The aim is to find which of 14 crystals that contain indium has a band gap of 2.264 eV within 0.100 eV. Calculations with HSE06 in VASP 6.6.1 treat the candidates one after the other. All calculations use structures that we first relax with PBE. The table below lists the mean atomic mass, which we know in advance for all candidates.

```
candidate     structure  mean atomic mass (u)
InAgSi2O6         I-42m                 37.49
Ga2In3Sb3As2        R3m                 99.90
GaIn2P3            Imm2                 65.38
ScAlInN3           Imm2                 38.13
Y4Sc2AlInN8          Pm                 43.71
Sc2GaInN4          P2/m                 41.31
Al2Ga3InP6           P1                 46.98
Ga2InSb2As        I-4m2                 95.45
Al2In2AsP3         Amm2                 56.43
In2AsP               C2                 83.88
Cs2InCuI6         Fm-3m                120.56
ScInN2           Pna2_1                 46.95
GaInCu2O4         P-3m1                 46.95
Sc2GaInN4          Cmmm                 41.31
```

The choice of candidates follows a trend seen in earlier results for crystals that contain indium. In these, a higher mean atomic mass usually comes with a smaller band gap.

Cs2InCuI6 comes first, with a calculated band gap of 0.000 eV. To bring the value up, we move to GaIn2P3, which has a lower mean atomic mass (65.38 u). Its result is 1.527 eV. A straight line through the last two results puts the target at a mean atomic mass of about 38.75 u. Of the remaining candidates, ScAlInN3 comes closest (38.13 u) and gives 3.062 eV. From a straight line through the two most recent results, the target corresponds to a mean atomic mass of about 52.30 u. The closest remaining crystal is Al2In2AsP3 (56.43 u), with a result of 2.048 eV. A linear estimate from the last two results places the target near a mean atomic mass of 52.53 u. The nearest remaining candidate, Al2Ga3InP6 with 46.98 u, yields 2.328 eV. The value matches the target of 2.264 eV within the tolerance, so this crystal ends the search after five runs.